The task is to find, among 8 crystals of space group C222, a crystal with a band gap of 5.89 eV. The tolerance is 0.20 eV. The calculations use LDA in GPAW 26.7.0, one candidate at a time. The mean nearest-neighbour distance of every candidate is known from earlier calculations. It is shown below.

```
candidate	mean nearest-neighbour distance (Å)
Si2CO6	1.4749
Mg3Te2Se	2.6825
HfSi2O6	1.6526
W2MoSi6	2.5418
Ti2GeO6	1.7641
Zr3HfO8	2.0398
Ta4Al11Ni	2.6240
Zn5CdTe6	2.6377
```

Earlier results for crystals of space group C222 show a pattern. Those with a larger mean nearest-neighbour distance mostly have a smaller band gap. This guides our choice among them. The first candidate is Ta4Al11Ni. Its band gap comes out at 0.00 eV. This result is too low. A crystal with a smaller mean nearest-neighbour distance is tried next. That is Si2CO6, with a mean nearest-neighbour distance of 1.4749 Å. It gives 5.79 eV. The result lies within the tolerance. So this is the crystal sought.